**Picking out one of the crystals of three elements by its minimum optical phonon frequency**

Using UPET 0.3.1 with PET-OMAD-S, I went through 12 crystals of three elements one at a time to find one with a minimum optical phonon frequency of 36.9 cm⁻¹, within 5.0 cm⁻¹.

For each candidate, the volume per atom from earlier calculations is as follows.

```
candidate          volume per atom (Å³)
SiGeO4 (I-4)                     15.468
TaNbMo2 (Cmm2)                   16.389
B5P3N2 (R3m)                      9.293
VWSi4 (P4/mmm)                   12.953
BaAgBi (P6_3/mmc)                32.078
MgZn2Se3 (I-4m2)                 23.584
HgSiN2 (R3m)                     12.235
K3Cu3As2 (R-3m)                  23.659
Cd4Te3Se (P-4m2)                 32.641
Pd2TeSe (P-6m2)                  19.542
Ta6CN2 (P312)                    13.246
Al5Sb4As (R3m)                   27.837
```

Earlier results for crystals of three elements show that those with a larger volume per atom mostly have a lower minimum optical phonon frequency. That guides which candidate to try. Starting with Ta6CN2, the calculated minimum optical phonon frequency is 103.1 cm⁻¹. The result is above the target, so the next candidate should have a larger volume per atom. MgZn2Se3 has 23.584 Å³ and comes out at 60.1 cm⁻¹. A linear estimate from the two most recent results suggests a volume per atom of approximately 29.162 Å³. The nearest remaining candidate is Al5Sb4As, with 27.837 Å³, which yields 38.5 cm⁻¹. This crystal fits the target of 36.9 cm⁻¹. The search ends here.